At which biaxial strain in the (001) plane does the basal-plane Drude plasma energy of Pt2Si (I4/mmm) come to 6.16 eV, within 0.01 eV? Calculations with PBEsol in Quantum ESPRESSO answer this. Runs are available only at the following settings: -1, -0.5, 0, +0.5 and +1 %.

The first calculation is done at 0 % and comes out at 6.07 eV. Too low so far. To find out which way to move, a second run is done at -1 %, with a result of 6.17 eV. With 6.17 eV at -1 %, the target of 6.16 eV is met, after two runs in total. An interpolation between the runs puts the point of exactly 6.16 eV at about -0.900 %.